## Control of density in Sn2TeSe (P4/mmm) by biaxial strain in the (100) plane

For Sn2TeSe (P4/mmm), the biaxial strain in the (100) plane is sought at which the density equals 6.224 g/cm³ to within 0.009 g/cm³. Each run uses r2SCAN+rVV10 in VASP 6.6.1. Calculations are available only at 0, +0.75, +1.5 and +2.25 %.

At 0 %, the first run yields 6.287 g/cm³. The value so far is too high. Since stretching a crystal usually lowers its density, the next setting is +1.5 %, which gives 6.165 g/cm³. A straight line through the two latest runs meets the target at roughly +0.77 %. The next run is therefore at +0.75 %, the nearest available setting, giving 6.226 g/cm³. With this result inside the tolerance, the search is complete after three runs.

The following table collects every run described above, ordered as they were carried out.

```
strain (%)  density (g/cm³)
0                     6.287
1.5                   6.165
0.75                  6.226
```